### Tuning the volume per atom of AlBAs2 (R3m) through the biaxial strain in the (0001) plane

Here is our question. At which biaxial strain in the (0001) plane does the volume per atom of AlBAs2 (R3m) reach 17.530 Å³, within 0.030 Å³? We answer it with PBEsol calculations in GPAW 26.7.0. Keep in mind that only a few settings are available. They are -2.25, -1.5, -0.75 and 0 %.

First we try 0 %. We obtain 18.170 Å³. The current value is too high. Here the physics helps, since stretching a crystal usually gives it more volume. The next setting is therefore -0.75 %. It gives 17.951 Å³. A linear estimate from the last two runs points to about -2.19 %. We cannot use that exact value. The closest setting is -2.25 %, and it gives 17.518 Å³. This result is within the tolerance. No more runs are needed.